## Which of the crystals of space group R3m has the required density?

Here we search 10 crystals of space group R3m for a density of 5.660 g/cm³, allowing 0.200 g/cm³ either way. Every calculation is an RPBE run in SIESTA, made for one candidate before moving on. Each candidate's mean atomic mass is available in advance, and the values are set out below.

```
candidate  mean atomic mass (u)
Si9GeSn6                   64.9
HfSi3C4                    38.8
Al8As5P3                   42.7
MgZn3SnO6                  39.6
CdPbTeSe                  131.5
GaIn3P4                    67.3
ZrSi3C4                    27.9
Ni3IrSn4                  105.4
TiSi3C4                    22.5
InB6Sb7                    73.7
```

Earlier results for crystals of space group R3m show that those with a higher mean atomic mass mostly have a higher density. We use this to guide the choice. Take Al8As5P3 first. Its calculated density is 3.061 g/cm³. To bring the value up, we move to InB6Sb7, whose mean atomic mass of 73.7 u is higher. Its result is 5.584 g/cm³. With this result we have found the crystal sought, and the search ends.